### Finding the pressure at which Ca3H2I4 (I4/mmm) reaches a target lattice parameter c

The question is which pressure gives Ca3H2I4 (I4/mmm) a lattice parameter c of 8.187 Å, with a tolerance of 0.030 Å. PBE calculations in SIESTA 5.4.2 settle it. Runs are restricted to 0, 1.5, 3 and 6 GPa, and the search is confined to these settings.

The search begins at 0 GPa, with a result of 8.581 Å.

It is known that pressure usually shortens the lattice parameters. Because the current value is too high, the next run used 3 GPa and obtained 8.170 Å. That result is within the tolerance, and the search stops after two runs.